# Required share of As replaced by P for a given lattice parameter a of GaAs (zinc blende)

For GaAs (zinc blende) I looked for the share of As replaced by P that gives a lattice parameter a of 5.6609 Å, accepting a deviation of up to 0.0100 Å. The calculations were done with PBE in VASP. Only the following settings can be run: 0, 25, 50, 75 and 100 %.

Starting point: 50 %, with a result of 5.6236 Å. The result lies below the target. To see which way the value moves, I made a second run at 25 %. It comes out at 5.6854 Å. I found no setting that works. 25 % and 50 % are adjacent settings whose results bracket 5.6609 Å, yet both miss it by more than the tolerance. The nearer one is 25 %, at 5.6854 Å. Linear interpolation puts the target at roughly 35 %.